Calculations with PBE0 in VASP 6.6.1 were used to find at which biaxial strain in the (0001) plane the minimum direct gap of Ga3InTeSe3 (P3m1) came to 1.80 eV, within 0.03 eV. The crystal structures had been relaxed beforehand with PBE+D3(BJ). Only the settings -1.5, -0.75, 0, +0.75 and +1.5 % were open to calculation.

At +0.75 %, the starting point, the result was 1.64 eV. The result was too low, and by itself it could not show the direction to take. A run at -0.75 % followed and gave 1.96 eV. A linear estimate from the last two runs gave about 0.00 %, and the calculation was therefore made at 0 %, the nearest setting, yielding 1.80 eV. With this value inside the tolerance, the search was complete after three runs.